The question is which of 10 crystals of three elements has an effective hole mass of 1.83 mₑ, within 0.06 mₑ. The effective hole mass is calculated with HSE06 in the unnamed code, one candidate after the other. Earlier calculations provide the minimum direct gap for all candidates, as listed here.

```json
[
  {"candidate": "MgZnSe2 (R3m)", "minimum direct gap (eV)": 2.686},
  {"candidate": "GaAlAs2 (P3m1)", "minimum direct gap (eV)": 1.622},
  {"candidate": "SrSnO3 (Pnma)", "minimum direct gap (eV)": 3.647},
  {"candidate": "Y3NbO7 (Cmcm)", "minimum direct gap (eV)": 4.562},
  {"candidate": "ScAl3C3 (P6_3/mmc)", "minimum direct gap (eV)": 2.323},
  {"candidate": "TaAgO3 (cubic perovskite)", "minimum direct gap (eV)": 3.774},
  {"candidate": "ScGa3C3 (P6_3/mmc)", "minimum direct gap (eV)": 2.473},
  {"candidate": "Li9BiSb2 (Immm)", "minimum direct gap (eV)": 1.148},
  {"candidate": "Bi2SeO2 (I4/mmm)", "minimum direct gap (eV)": 2.186},
  {"candidate": "CaTiO3 (I4/mcm)", "minimum direct gap (eV)": 3.855}
]
```

Among crystals of three elements, a larger minimum direct gap mostly goes with a larger effective hole mass. Earlier results show this, and the search uses it.

1. Candidate 1 is ScAl3C3, with a result of 0.33 mₑ.
2. Too low. We pick a candidate with a larger minimum direct gap, Y3NbO7 (4.562 eV). The result is 1.84 mₑ.

The search is complete. This is the crystal it was looking for.